For In4As2PN (P-42m), the question is what pressure gives a lattice parameter c of 5.722 Å, within 0.003 Å. Runs at different settings were calculated in tblite 0.8.0 with GFN1-xTB. Calculations can only be carried out at the following settings: 0, 0.5, 1 and 2 GPa.

The value at 1 GPa, the first setting tried, is 5.754 Å. Because pressure usually shortens the lattice parameters, and the value at this point is too high, it makes sense to move to 2 GPa. This run gave 5.724 Å. With this value inside the tolerance, the search is finished.